Calculations with PBE in Quantum ESPRESSO 7.5 are used to find out at which strain along [0001] under uniaxial stress the volume per atom of Mn6PdIr (P-6m2) equals 11.80 Å³, within 0.01 Å³. Only the following settings are available for runs: -1.6, -0.8, 0, +0.8 and +1.6 %.

At +1.6 %, the starting point, the result is 11.89 Å³. Our current result is too high. We know that stretching a crystal usually gives it more volume, and this tells us to move to +0.8 %. There the value is 11.84 Å³.

If the value changes linearly, the target lies at about +0.16 %. So we take 0 %, the nearest setting, and find 11.80 Å³. That is within the tolerance, and the search is complete.